We want to know at which strain along [001] under uniaxial stress the transverse strain of CaFe2O4 (Cmcm) comes to −0.214 %, allowing a deviation of 0.040 %. Calculations with PBEsol in GPAW 26.7.0 give the answer. The runs can only be made at the following settings: -2, -1, +1 and +2 %.

The search begins with a run at −1 %, which gives 0.138 %.

To correct a value that is too high, we use the fact that a crystal that is stretched in one direction usually shrinks across it. This leads to +1 %, and the run gives −0.213 %.

Since this is close enough to −0.214 %, the search is complete.